At which biaxial strain in the (001) plane does the mean nearest-neighbour distance of Ti2NbAl9 (C2/m) reach 2.721 Å, within 0.001 Å? I answer this with PET-MAD-S 1.6 calculations in UPET 0.3.1. I can run calculations only at the following settings: 0, +1, +2 and +3 %.

Run one, at 0 %: 2.704 Å. Result so far: too low. It is known that stretching a crystal usually moves its atoms apart, which points to +1 %. That run gives 2.711 Å.

A straight line through the last two runs reaches the target at about +2.4 %. The nearest available setting is +2 %, which gives 2.717 Å. A linear estimate from the two latest runs gives about +2.7 %. The closest setting I can use is +3 %. It gives 2.723 Å. I stop here without a hit. The target, 2.721 Å, falls between the results for the adjacent settings +2 % and +3 %, and neither result is close enough. I record +3 % as the closest, with 2.723 Å, and a linear estimate of about +2.7 % for the point where 2.721 Å would be reached.

The table below lists every run described above, in the order I made them.

```
strain (%)  mean nearest-neighbour distance (Å)
0                                         2.704
1                                         2.711
2                                         2.717
3                                         2.723
```